Which of 16 crystals that contain magnesium has a band gap of 1.641 eV, within 0.100 eV? The band gap is calculated with AM05 in VASP 6.6.1, one candidate at a time. The table below lists the candidates together with their mean nearest-neighbour distance, as obtained in earlier calculations.

\begin{tabular}{lrr}
\hline
candidate & structure & mean nearest-neighbour distance (Å) \\
\hline
CaMg3F8 & Pm-3m & 2.19 \\
MgIn & P4/mmm & 3.14 \\
Ba2MgWO6 & Fm-3m & 2.14 \\
MgAl & Fd-3m & 3.00 \\
BaMgGa3 & I-4m2 & 2.81 \\
MgAlNi6C2 & P4/mmm & 2.02 \\
MgCd2Se2S & Imm2 & 2.53 \\
MgCN2 & R-3m & 1.47 \\
MgO & wurtzite & 1.98 \\
MgAgSb & half-Heusler & 2.80 \\
MgTe & wurtzite & 2.80 \\
MgCdS2 & Cm & 2.47 \\
Mg3Sc & Cu3Au type & 3.17 \\
LiMgSb & half-Heusler & 2.74 \\
MgZnSe2 & P3m1 & 2.48 \\
Mg2TiO4 & P4\_122 & 1.95 \\
\hline
\end{tabular}

Among crystals that contain magnesium, those with a larger mean nearest-neighbour distance have mostly been found to have a smaller band gap. The choice is guided accordingly.

A first calculation is made for MgCd2Se2S, giving 1.281 eV.

Since the result is too low, a smaller mean nearest-neighbour distance is required. The candidate MgZnSe2 (2.48 Å) gives 1.637 eV.

The crystal looked for is thus identified, its result matching the target of 1.641 eV.